For HfC (rock salt), the pressure is varied until the entropy at 298 K equals 20.4 J/(K·mol of atoms) within 0.1 J/(K·mol of atoms). Each run is a PET-OMAD-S calculation in UPET 0.3.1. The accessible settings are limited to 0, 4, 8 and 12 GPa.

Run 1 at 0 GPa: 21.0 J/(K·mol of atoms). The extreme setting used first gave a value above the target, so the search continues on one side only, with 8 GPa. The result is 20.0 J/(K·mol of atoms).

From a straight line through the two latest results, the target falls at roughly 4.8 GPa. The closest available setting is 4 GPa. It yields 20.4 J/(K·mol of atoms). This is within tolerance of the target, and the search ends.